At what thickness of a film with (100) faces does the density of states near the Fermi level of PdF2 (P4_2/mnm) reach 0.724 states/eV per atom, to within 0.009 states/eV per atom? We answer this with calculations using PBEsol in Quantum ESPRESSO. Only the settings 4.8, 7.2, 9.6 and 12 Å are open to calculation, so the search proceeds over this list alone.

The first run, at 4.8 Å, gives 0.903 states/eV per atom. The first run sat at the very edge of the available settings, and its value came out too high. That leaves only one direction in which to move, so the next run uses 7.2 Å. The result is 0.791 states/eV per atom. Since the last step helped but fell short, we go on to 12 Å, which gives 0.728 states/eV per atom. The result is within the tolerance of the target, so we stop here, having made three runs.